Searching crystals that contain tungsten for a specified formation energy

Among 14 crystals that contain tungsten, one with a formation energy of -0.4201 eV/atom to within 0.0200 eV/atom is sought. Candidates are calculated one after another, using r2SCAN in GPAW 26.7.0. The mean atomic mass of each candidate is already known and is listed below.

| candidate | mean atomic mass (u) |
|---|---|
| Pt2WSnS8 (C2/m) | 79 |
| VWSi4 (Cmmm) | 58 |
| Na2TiWO6 (P4/mmm) | 37 |
| Ti2AlW2C3 (P3m1) | 66 |
| W2Mo5N7 (P-6m2) | 68 |
| TaW4Mo3 (Cmmm) | 151 |
| Ta3NbW4 (Pmmm) | 171 |
| NbW4Mo2 (Cm) | 146 |
| IrRu5WMo (Amm2) | 122 |
| Ti2WSi5Ge (C2) | 55 |
| Ta6WGe7 (C2/m) | 127 |
| NbPdW2Si5 (Cm) | 79 |
| TaW3Mo2 (Amm2) | 154 |
| TaW (Ama2) | 182 |

For crystals that contain tungsten, earlier results indicate that the formation energy is mostly higher where the mean atomic mass is higher. This trend is used to select the next candidate.

Starting with Na2TiWO6, the calculated formation energy is -2.5573 eV/atom. With the value too low, the next choice is TaW, whose mean atomic mass of 182 u is higher. The calculation gives 0.0787 eV/atom. The last two results, taken on a straight line, reach the target at a mean atomic mass of approximately 155 u. The candidate closest to this value is TaW3Mo2 (154 u), for which the result is -0.0667 eV/atom. As the result lies above the target, Ta6WGe7 is chosen next for its lower mean atomic mass of 127 u. It yields 0.0539 eV/atom. Against the rule of thumb, Ta6WGe7 lies further from the target than the previous candidate. The mean atomic mass is therefore not the only factor, and the search goes on. With the value too high, the next choice is Pt2WSnS8, whose mean atomic mass of 79 u is lower. The calculation gives -0.4340 eV/atom. The value is within the tolerance of the target, so this is the crystal that was looked for, and five runs were needed.